The task is to locate the biaxial strain in the (0001) plane for which the volume per atom of ScAlN2 (P3m1) equals 12.653 Å³, with a tolerance of 0.007 Å³. All runs use SevenNet-l3i5 in SevenNet. Calculations are available only at 0, +0.8, +1.6 and +2.4 %, so the question can be answered only for these settings.

At 0 %, the initial calculation yields 12.581 Å³.

As the result is too low and stretching a crystal usually gives it more volume, the search moves to +1.6 %. That run gives 12.710 Å³.

From a straight line through the latest two points, the target is expected at about +0.89 %. The next run therefore uses +0.8 %, the closest available setting, and yields 12.657 Å³.

In total three runs were needed, as this result falls within the tolerance.